Problem: from 11 gallium-doped crystals, find a crystal with a substitution energy of −0.249 eV (tolerance 0.050 eV). The substitution energy is computed with PET-OMat-S in UPET 0.3.1 for one candidate at a time.

The change in volume per atom of each candidate is known from earlier calculations and is listed below.

```
candidate  crystal structure                      defect  change in volume (%)
HfSiC2                  P3m1  Ga-doped, cell of 72 atoms                   0.4
Ba2SnO4               I4/mmm  Ga-doped, cell of 35 atoms                  −1.3
FeSi               CsCl type  Ga-doped, cell of 32 atoms                   0.8
CoSi2               fluorite  Ga-doped, cell of 24 atoms                   1.5
Sn3N4                 P6_3/m  Ga-doped, cell of 28 atoms                  −1.8
TiV3Al2C2               P3m1  Ga-doped, cell of 32 atoms                   0.0
In6AsP5                 C222  Ga-doped, cell of 24 atoms                  −1.9
HgSiN2                   R3m  Ga-doped, cell of 28 atoms                   1.3
Ti3Pb2O8                C2/m  Ga-doped, cell of 26 atoms                  −0.4
TiAlCo2              Heusler  Ga-doped, cell of 32 atoms                   0.0
Mo5Si3                I4/mcm  Ga-doped, cell of 32 atoms                   0.5
```

For gallium-doped crystals, earlier results indicate that a larger change in volume per atom mostly goes with a higher substitution energy. The search uses this relation.

The calculation for Ga-doped Ba2SnO4, the first candidate, gives a substitution energy of 1.161 eV. Since the value exceeds the target, we turn to a crystal with a smaller change in volume per atom, Ga-doped In6AsP5 (−1.9 %). Its result is −0.217 eV. Ga-doped In6AsP5 meets the target with −0.217 eV, after two runs.